# Work function among films that contain niobium

The question addressed here is which of 12 films that contain niobium has a work function of 4.17 eV, within 0.05 eV. The work function is calculated for one candidate at a time with r2SCAN in VASP.

Previous calculations have established the mean nearest-neighbour distance of each candidate, and these values are summarized in the table.

| candidate | crystal structure | film | mean nearest-neighbour distance (Å) |
|---|---|---|---|
| NbAl3(100) | I4/mmm | 5.7 Å | 2.70 |
| TiNbCu2(110) | P4mm | 6.6 Å | 2.54 |
| Ta5NbC3N3(010) | Amm2 | 9.1 Å | 2.05 |
| TiNbSi2Ge2(100) | C2 | 8.5 Å | 2.53 |
| NbAl6W(010) | C2/m | 5.8 Å | 2.64 |
| TiNbRu2(110) | Heusler | 4.4 Å | 2.55 |
| NbRh(110) | P4/mmm | 4.0 Å | 2.66 |
| Ta2NbIr(110) | Heusler | 9.0 Å | 2.71 |
| Nb6C5N(10-10) | P-31m | 13.8 Å | 2.17 |
| TaNbP2(010) | Pmm2 | 5.0 Å | 2.44 |
| NbVC(11-20) | P3m1 | 6.0 Å | 2.02 |
| Ta2NbC3(001) | Cmcm | 6.7 Å | 2.16 |

For films that contain niobium, the mean nearest-neighbour distance and the work function have been found to rise together in most cases, which informs the selection of the next candidate. The first candidate is NbAl3(100), and its work function comes out at 4.44 eV. Because this value is above the target, the next calculation concerns TiNbSi2Ge2(100), whose mean nearest-neighbour distance is smaller, at 2.53 Å. It returns 4.27 eV. Joining the last two results by a straight line indicates a mean nearest-neighbour distance of roughly 2.43 Å for the target. The nearest remaining candidate is TaNbP2(010) (2.44 Å), which gives 4.62 eV. The result for TaNbP2(010) moved away from the target, contrary to the rule of thumb, which shows that the mean nearest-neighbour distance does not determine the outcome alone. The search continues nonetheless. As the result is too high, Ta2NbC3(001) is chosen next, its mean nearest-neighbour distance of 2.16 Å being smaller. It produces 3.47 eV. Because this value is below the target, the next calculation concerns Nb6C5N(10-10), whose mean nearest-neighbour distance is larger, at 2.17 Å. It returns 4.17 eV. This crystal is therefore the one sought, and the search concludes.